The task is to find, among 12 crystals that contain arsenic, a crystal with an elastic constant C13 of 42.70 GPa, give or take 1.00 GPa. We compute the candidates one by one with SevenNet-0 in SevenNet.

We already have the mean nearest-neighbour distance of every candidate from earlier calculations. The table shows them.

| candidate | structure | mean nearest-neighbour distance (Å) |
|---|---|---|
| Al7Sb2As2P3 | R3m | 2.44 |
| AlB3As2N2 | P3m1 | 1.83 |
| PbAs2O6 | P-31m | 1.95 |
| In3SbAs2 | P3m1 | 2.70 |
| MnInAsSe | R3m | 2.61 |
| KPbAs | P4_2/mmc | 2.99 |
| Al3CuAs2Se2 | P-4m2 | 2.45 |
| AlGaSbAs | R3m | 2.53 |
| Li3LaAsP | P3m1 | 2.66 |
| AlGa4SbAs4 | R3m | 2.50 |
| In2BAs2P | I-4m2 | 2.34 |
| MgSiAs2 | I-42d | 2.45 |

We use a trend from earlier results for crystals that contain arsenic: where the mean nearest-neighbour distance is larger, the elastic constant C13 is mostly lower.

For KPbAs, the first candidate, the elastic constant C13 is 12.57 GPa.

Since the result is too low, the next candidate has a smaller mean nearest-neighbour distance: AlGaSbAs, at 2.53 Å, giving 33.63 GPa.

The linear estimate is a mean nearest-neighbour distance of about 2.33 Å. The closest remaining candidate is In2BAs2P, at 2.34 Å, which gives 48.83 GPa.

A straight line through the last two results puts the target at a mean nearest-neighbour distance of about 2.42 Å. Of the remaining crystals, Al7Sb2As2P3 comes nearest (2.44 Å). It gives 42.45 GPa.

That matches 42.70 GPa. The search ends after four runs.